**Searching crystals of four elements for a target band gap**

The target is a band gap of 0.57 eV, within 0.10 eV. There are 12 crystals of four elements to choose from. Candidates are calculated one by one, using LDA in GPAW. These calculations used fixed structures. They had been relaxed earlier with r2SCAN.

Each candidate comes with a known mean atomic mass. The values are listed here.

```
candidate,mean atomic mass (u)
LiV4BiO12 (P-1),34
ZnCdSn2O6 (R3),51
GaCuHg2Se4 (I-4),106
TiTaNb2C4 (P2/m),58
Al6NiRh2Ru3 (Cmmm),61
YScNb2O8 (P2),37
Mg2PbTe2Se (Imm2),98
AlIn2SbAs2 (I-4m2),88
AlGaB4N6 (Pm),19
AlGaIn2O6 (Cm),42
Ba2ZrHfO6 (P4/mmm),64
AlGaAg2Te4 (I-4),103
```

The choice is guided by earlier results. In crystals of four elements, the mean atomic mass and the band gap mostly move in opposite directions. A higher mean atomic mass points to a smaller band gap. Start with AlGaB4N6. The calculation gives 2.80 eV. The value is too high. The next crystal, Ba2ZrHfO6, has a higher mean atomic mass: 64 u. It gives 3.19 eV. The result for Ba2ZrHfO6 moved away from the target. This goes against the rule of thumb. So the mean atomic mass is not all that counts. The search goes on. To lower the result, we selected GaCuHg2Se4, whose mean atomic mass of 106 u was higher, and obtained 0.00 eV. A linear estimate points to a mean atomic mass of roughly 98 u. Of the remaining crystals, Mg2PbTe2Se is closest, with 98 u. The calculation gives 1.24 eV. A straight line through the last two results puts the target at a mean atomic mass of about 102 u. Among the crystals left, AlGaAg2Te4 comes nearest, at 103 u. It gives 0.52 eV. The value lies within the tolerance. The crystal we wanted has been found.